In this section I try to find which of 15 crystals of space group P3m1 that contain arsenic has an estimated Vickers hardness of 4.9 GPa to within 0.1 GPa, calculating the estimated Vickers hardness of one candidate after another with PET-OMAD-S in UPET. From earlier calculations, the mean nearest-neighbour distance is available for every candidate, as shown in the following table.

```
candidate,mean nearest-neighbour distance (Å)
AlGaIn4As6,2.5555
Ga3AsPN,2.1786
Al6SbAs2P3,2.4142
Al6As5P,2.4335
Ga3InB2As6,2.2816
AlGaIn2As4,2.5046
In3AsPN,2.3768
Al2InAsP2,2.4277
Al4SbAs3,2.4861
Al3SbAsP,2.4469
Ga4SbAs3,2.4775
Al2SbAs,2.5198
Al2InAs3,2.4827
In4SbAs3,2.6614
In2SbAs,2.6891
```

Since earlier results for crystals of space group P3m1 that contain arsenic show that a larger mean nearest-neighbour distance generally comes with a lower estimated Vickers hardness, this was used as a guide in the search.

The first calculation was done for AlGaIn2As4, and the result is 4.4 GPa. As this is too low, a crystal with a smaller mean nearest-neighbour distance was needed, so Al6As5P (mean nearest-neighbour distance of 2.4335 Å) came next and gave 5.6 GPa. Drawing a straight line through the last two results, the target would be reached at a mean nearest-neighbour distance of about 2.4750 Å, so the nearest remaining candidate, Ga4SbAs3 (2.4775 Å), was calculated next and gives 5.0 GPa. Since this result lies within the tolerance, this crystal is the one being looked for, and the search was complete after three runs.